## Screening of crystals of three elements for a specified Young's modulus

We require a crystal, from 9 crystals of three elements, whose Young's modulus is 41.2 GPa (tolerance 6.0 GPa). Each candidate is calculated in turn with MACE 0.3.16 at the MACE-MPA-0 level. Values of volume per atom from earlier calculations are available for all candidates and are given here.

| candidate | structure | volume per atom (Å³) |
|---|---|---|
| SnC3O8 | C2 | 9.9 |
| Zr3Si3N8 | R3 | 11.9 |
| AlPSe4 | I-4 | 28.1 |
| Ti2As2O | Cmcm | 24.0 |
| SiCO4 | F-43m | 13.5 |
| Ba4BiSb | Cmmm | 44.6 |
| AlFe2Co3 | P-3m1 | 11.7 |
| LiFePt2 | P4/mmm | 13.8 |
| MgGa6Ir6 | P6/mmm | 16.1 |

The selection draws on earlier results for crystals of three elements, in which a larger volume per atom has mostly been accompanied by a lower Young's modulus.

1. SnC3O8 was calculated first and gives 130.6 GPa.
2. The value exceeds the target. We therefore moved to Ti2As2O, whose volume per atom is larger at 24.0 Å³, and obtained 39.5 GPa.

This is the crystal sought, and the search ends after two runs.